**Crystals of space group Cm that contain selenium screened for a given maximum zone-centre phonon frequency without LO shift**

Calculations with MACE-MPA-0+D3(BJ) in MACE 0.3.16 were made, one candidate at a time, to find which of 15 crystals of space group Cm that contain selenium had a maximum zone-centre phonon frequency without LO shift of 205.73 cm⁻¹ within 9.00 cm⁻¹.

Earlier calculations had already given the bulk modulus of every candidate. These values are listed below.

```
candidate	bulk modulus (GPa)
W3MoSe2S6	65.7
InSb3Te4Se2	33.0
Ga2TeSe	28.6
WMo2Se6	59.3
Ag2HgSiTe3Se	42.1
ZrHf3Se2S6	39.0
Ga8Se7S	36.4
CaMg2ZnCd2Se6	45.5
Al8Se7S	33.7
Hf3Se2S4	38.8
Ga3In3TeSe5	29.7
Bi3AsSe6	34.7
Ga3TeSe2	34.0
In8Se7S	26.7
LiSbSe2	38.8
```

The candidates were ordered using earlier results for crystals of space group Cm that contain selenium: in those, a higher bulk modulus mostly meant a higher maximum zone-centre phonon frequency without LO shift.

The search began with InSb3Te4Se2, which gave 180.67 cm⁻¹.

Since the value fell short of the target, Bi3AsSe6, with its higher bulk modulus of 34.7 GPa, was taken next, giving 209.45 cm⁻¹.

That result was within the tolerance, and the search among the crystals ended with this one.